# Pressure and the density of Si3N4 (P6_3/m)

The question here is at which pressure the density of Si3N4 (P6_3/m) comes within 0.006 g/cm³ of 3.224 g/cm³. I answered it with PBEsol calculations in GPAW. Calculations are possible at 0, 3, 6 and 9 GPa only, and at no other setting.

A first calculation at 0 GPa gives 3.151 g/cm³.

So far the value is too low. Since pressure raises the density, I moved to 6 GPa, which gives 3.226 g/cm³.

I accepted this value, since it lies within the tolerance, and made no further runs.

Interpolated between the runs, the value of exactly 3.224 g/cm³ lies at about 5.84 GPa.